From 13 crystals that contain tellurium, a crystal is to be identified whose band gap is 5.27 eV, within 0.08 eV. The band gap is obtained one candidate at a time from HSE06@PBE calculations in GPAW 26.7.0. The geometries used here come from a relaxation carried out beforehand with PBEsol. Already known for all candidates is the mean atomic mass, listed in the table below.

\begin{tabular}{lrr}
\hline
candidate & structure & mean atomic mass (u) \\
\hline
Mg3TeSe2 & I-4m2 & 59.7 \\
MgZn2Te3 & Imm2 & 89.6 \\
SrAl2Te4 & I422 & 93.1 \\
Si3TeO8 & C2 & 28.3 \\
Pb2TeS & P3m1 & 143.5 \\
Cd7HgTe2Se6 & Amm2 & 107.3 \\
Ge6Te5S & P1 & 92.2 \\
Cd4TeS3 & Cm & 84.2 \\
ZnCd7Te8 & P3m1 & 117.1 \\
LiYTe2 & R-3m & 87.8 \\
MgCd3TeSe2S & Pm & 84.9 \\
Cd4Te2SeS & Pm & 102.0 \\
RbGa4Tl3Te4Se4 & C222 & 112.7 \\
\hline
\end{tabular}

Among crystals that contain tellurium, the band gap has in earlier results mostly fallen as the mean atomic mass rises, and the search is guided accordingly. The first crystal calculated is Ge6Te5S, with a result of 0.79 eV. The result lies below the target. The next choice is therefore Si3TeO8, whose mean atomic mass of 28.3 u is lower. Its result is 5.31 eV. The target is reached with Si3TeO8, whose result is 5.31 eV. This required two runs.